For Pd3Sn (Cu3Au type), the biaxial strain in the (001) plane is sought that gives a volume per atom of 15.895 Å³ to within 0.020 Å³. Each setting is evaluated with r2SCAN in the unnamed code. Runs can be carried out at -3, -2, -1 and 0 %, and at no other settings.

For the first run, at 0 %, the value obtained is 16.021 Å³. Given that stretching a crystal usually gives it more volume, and that the present value is too high, the setting −1 % follows. Its result is 15.884 Å³. Since the target of 15.895 Å³ is met within the tolerance, the search stops here. From interpolation between the runs, a value of exactly 15.895 Å³ is expected at about −0.92 %.